Screening crystals of space group P3m1 that contain sulfur for a chosen band gap

Out of 13 crystals of space group P3m1 that contain sulfur, which one has a band gap of 0.687 eV within 0.060 eV? Candidates are calculated one at a time with WC in FLEUR to answer this. Before these calculations, all structures had been relaxed with PBEsol. Below are the candidates together with their mean atomic mass, which is known already.

| candidate | mean atomic mass (u) |
|---|---|
| Zn4SeS3 | 54.58 |
| MgHg2SeS2 | 94.76 |
| MgCd2SeS2 | 65.37 |
| Hg2TeS | 140.21 |
| Cd4TeS3 | 84.18 |
| Zn3HgTe2SeS | 95.37 |
| MgZnHgS3 | 64.41 |
| Hg2SeS | 128.05 |
| MgZn2SeS2 | 49.69 |
| MgCd2S3 | 57.55 |
| Cd2Pb2SeS3 | 101.80 |
| Pb2SeS | 131.36 |
| CuInS2 | 60.62 |

For crystals of space group P3m1 that contain sulfur, earlier results show that the band gap is mostly smaller where the mean atomic mass is higher, so the search follows that trend.

The search begins with MgZn2SeS2, for which the band gap is 1.697 eV. That is too high, so the next candidate should have a mean atomic mass that is higher: Zn3HgTe2SeS, with 95.37 u. It gives 0.000 eV. Drawing a straight line through the two most recent results suggests a mean atomic mass near 76.88 u, so the next candidate is Cd4TeS3, with 84.18 u, which yields 0.000 eV. The result is too low, so a crystal whose mean atomic mass is lower comes next. That is Zn4SeS3 (54.58 u), which gives 1.524 eV. From a straight line through the last two points, the target should lie at a mean atomic mass of around 70.84 u. MgCd2SeS2, at 65.37 u, is the closest of those left and gives 0.990 eV. Unfortunately this one ends without a hit. Every result so far, read together with the rule that steered the search, points to a mean atomic mass between 65.37 u and 84.18 u, and none of the candidates we haven't tried yet lies in that range. For the record, MgCd2SeS2 came closest to 0.687 eV with 0.990 eV.